This record follows a search through 10 crystals that contain platinum for an elastic constant C12 of 91.6 GPa, within 3.0 GPa. Each candidate is calculated in turn with MACE-MPA-0, using MACE.

The table below lists the formation energy of each candidate, taken from earlier calculations.

| candidate | structure | formation energy (eV/atom) |
|---|---|---|
| Nb2FePt3 | R-3m | -0.33 |
| CoNi6Pt | P4/mmm | -0.03 |
| Co3PtRh | R3m | 0.06 |
| Ga2Pt | antifluorite | -0.60 |
| Al4NiCu2Pt | P4/mmm | -0.50 |
| MnAlAgPt | F-43m | -0.38 |
| InCuPt2 | P4/mmm | -0.37 |
| MgPtO2 | R-3m | -1.62 |
| ZnAlPt6 | P4/mmm | -0.52 |
| RbPt2S3 | R-3m | -0.69 |

The choice is guided by what earlier results show for crystals that contain platinum: where the formation energy is higher, the elastic constant C12 is mostly higher as well.

1. The first candidate is Al4NiCu2Pt, whose elastic constant C12 comes out at 146.3 GPa.
2. The result lies above the target, so the search moves to a lower formation energy. RbPt2S3, at -0.69 eV/atom, gives 25.5 GPa.
3. The last two results, joined by a straight line, suggest a formation energy of about -0.59 eV/atom. Among those left, Ga2Pt (-0.60 eV/atom) is closest. The result is 82.2 GPa.
4. Too low. Moving to a higher formation energy, the search takes ZnAlPt6, at -0.52 eV/atom, which returns 128.4 GPa.

No candidate was found. Going by the results collected and the rule used to choose candidates, a crystal that meets the target would have a formation energy between -0.60 eV/atom and -0.52 eV/atom. None of the candidates still untried falls there. The best result, 82.2 GPa, belongs to Ga2Pt.